# GaAlN2 (P3m1): setting the strain normal to the plane by biaxial strain in the (0001) plane

Our goal here: a strain normal to the plane of -0.3 % for GaAlN2 (P3m1), within 0.1 %, by choosing the right biaxial strain in the (0001) plane. All runs are done with PBE in Quantum ESPRESSO. Calculations are limited to this set: -1.5, -0.75, +0.75 and +1.5 %.

The first setting is +1.5 %, which gives -0.7 %.

It helps to remember that a crystal that is stretched in a plane usually gets thinner across it. Our value is too low, so -0.75 % is the next setting on the right side, and it gives 0.4 %.

Fitting a straight line to the last two points gives about +0.68 %. The closest setting we can use is +0.75 %, with a result of -0.3 %.

This is within the tolerance of the target, so the search stops here.

To keep track of what was done, the runs are summarised here in the order they were made.

```
strain (%)	normal strain (%)
1.5	-0.7
-0.75	0.4
0.75	-0.3
```